Searching crystals that contain carbon for a target longitudinal speed of sound

This memo tracks a search through 10 crystals that contain carbon for a longitudinal speed of sound of 6.242 km/s, within 0.100 km/s. Each candidate is run separately with SevenNet-0 in SevenNet. The table gives the mean atomic mass of each candidate, which is known in advance.

```
candidate      structure  mean atomic mass (u)
Si3Ge2SnC2            Pm                  46.5
SnC          zinc blende                  65.4
Ti3CN2             P-3m1                  30.6
Si8Ge5C              R3m                  42.8
Si3Ge8Sn6C3           Pm                  70.7
HgSnCO               R3m                  86.8
Sc3C2Br            P-3m1                  39.8
ZrInCN            P4/mmm                  58.0
Li3LaSeC            P3m1                  41.8
Hf4CN3              C2/m                  96.0
```

Within crystals that contain carbon, the longitudinal speed of sound is mostly lower when the mean atomic mass is higher, based on earlier results. We lean on that here.

1. First up is Hf4CN3, with a longitudinal speed of sound of 5.460 km/s.
2. Since the value is too low, we try HgSnCO, which has a lower mean atomic mass of 86.8 u. Result: 4.370 km/s.
3. The result for HgSnCO moved away from the target, against the rule of thumb, so mean atomic mass is clearly not the whole story. We carry on. We fell short, so the next pick has a lower mean atomic mass. That is SnC, with 65.4 u, giving 6.216 km/s.

This is the crystal we were looking for, so the search stops after three runs.